The aim is to find the shear strain between [0001] and [1-100] at which Ru2N (R-3m) has a mean nearest-neighbour distance of 2.0800 Å, to within 0.0030 Å. Calculations use PW91 in Quantum ESPRESSO. The available settings are 0, +1.8, +3.6 and +5.4 %. No other settings can be run.

First run: 0 %, giving 2.1338 Å. The first run was at an end of the available range, and the result came out too high. This leaves settings on one side only. The next choice is +3.6 %, which gives 2.0963 Å.

Drawing a straight line through the last two results gives about +5.2 %. At +5.4 %, the nearest setting, the result is 2.0792 Å. This lies within the tolerance. The search stops here, after three runs.